## Screening crystals of space group C2 by formation energy

The question now is which of 10 crystals of space group C2 has a formation energy of −0.51 eV/atom, to within 0.10 eV/atom. I calculate the formation energy with PBE in VASP 6.6.1, one candidate at a time. From earlier calculations I already know the mean nearest-neighbour distance of each candidate:

| candidate | mean nearest-neighbour distance (Å) |
|---|---|
| Ag4AuBi | 2.948 |
| CdSi2GeO7 | 1.716 |
| Al2Cu2TeSe3 | 2.458 |
| ZnAg2SiSe4 | 2.401 |
| Ta2WSi4Ge2 | 2.577 |
| AlIn7As2P6 | 2.536 |
| Zn2GeP2I2 | 2.444 |
| ZrSi2O6 | 1.669 |
| MgHfTa2O8 | 1.952 |
| Si2Se3S | 2.235 |

Earlier results tell me that, for crystals of space group C2, the formation energy mostly follows the mean nearest-neighbour distance. This guides which candidate I try next.

I start with AlIn7As2P6, whose formation energy comes out at −0.27 eV/atom.

Since the value lies above the target, I choose a crystal with a smaller mean nearest-neighbour distance. This is Al2Cu2TeSe3 (2.458 Å), which gives −0.55 eV/atom.

That is within the tolerance, so this is the crystal I was looking for.